### Search over biaxial strain in the (001) plane for a target strain normal to the plane in ZnCd3S4 (P-43m)

The question here is at which biaxial strain in the (001) plane the strain normal to the plane of ZnCd3S4 (P-43m) reaches 0.8 %, within 0.1 %. We answer it with calculations using Stillinger-Weber in LAMMPS. Keep in mind that runs exist for -1, -0.5, +0.5 and +1 % only.

A first calculation at +1 % yields -0.8 %.

The value so far is too low. Since a crystal that is stretched in a plane usually gets thinner across it, the next run moves to +0.5 %, which gives -0.4 %.

A straight line through the two latest points meets the target at roughly -1.00 %, so the next run is at the nearest available setting, -1 %. It yields 0.8 %.

This meets the target within the tolerance. In total the search took three runs.